Sought: the share of S replaced by Se that gives ZrS2 (single layer) an effective electron mass of 0.364 mₑ ± 0.003 mₑ. Method: PBE. Program: CP2K. Calculations are available only at 0, 25, 50, 75 and 100 %.

The first run, at 75 %, gives 0.359 mₑ.

The result lies below the target. To find out which way the value moves, a run at 25 % is made, giving 0.375 mₑ.

The straight line through the previous two results meets the target at roughly 59 %, so the next run is at 50 %, the closest setting available. It gives 0.372 mₑ.

The search ends without a match. Settings 50 % and 75 % are neighbours and their results enclose 0.364 mₑ, yet both fall outside the tolerance. Closest: 75 %, 0.359 mₑ. Interpolated setting for the target: about 65 %.